The aim was to find which of 11 crystals that contain aluminium had a Young's modulus of 124.0 GPa, within 7.0 GPa. The Young's modulus was calculated for one candidate at a time with SevenNet-l3i5 in SevenNet 0.13.0.

The table below records the volume per atom of each candidate, taken from earlier calculations.

<table>
<tr><th>candidate</th><th>volume per atom (Å³)</th></tr>
<tr><td>Ta2Al8NiCu (P4/mmm)</td><td>18.387</td></tr>
<tr><td>Al2Ga2GeO8 (C2/m)</td><td>10.625</td></tr>
<tr><td>Al2In4Sb3N3 (Cm)</td><td>21.661</td></tr>
<tr><td>CaLiAlCu (F-43m)</td><td>18.106</td></tr>
<tr><td>Mg2ZnAl2Si3N8 (Pm)</td><td>10.791</td></tr>
<tr><td>Al3InAs3P (Amm2)</td><td>24.301</td></tr>
<tr><td>Al2Ga4As3N3 (P3m1)</td><td>16.886</td></tr>
<tr><td>Al5GaPN5 (Cm)</td><td>12.035</td></tr>
<tr><td>Cr2AlAs (P2_1)</td><td>13.712</td></tr>
<tr><td>AlAgPtIr (P4mm)</td><td>15.488</td></tr>
<tr><td>LaAl2Pb2 (P-3m1)</td><td>28.881</td></tr>
</table>

Earlier data on crystals that contain aluminium linked a larger volume per atom with a lower Young's modulus in most cases. This relation, limited to crystals that contain aluminium, directed the search.

The first calculation, for Al2In4Sb3N3, returned 33.1 GPa.

Too low. A smaller volume per atom was sought, and Cr2AlAs, at 13.712 Å³, gave 155.1 GPa.

A straight line through the last two results put the target at a volume per atom of about 15.738 Å³. Of the remaining candidates, AlAgPtIr came nearest (15.488 Å³) and gave 119.4 GPa.

It matched 124.0 GPa within the tolerance, which identified it as the crystal looked for. The search took three runs.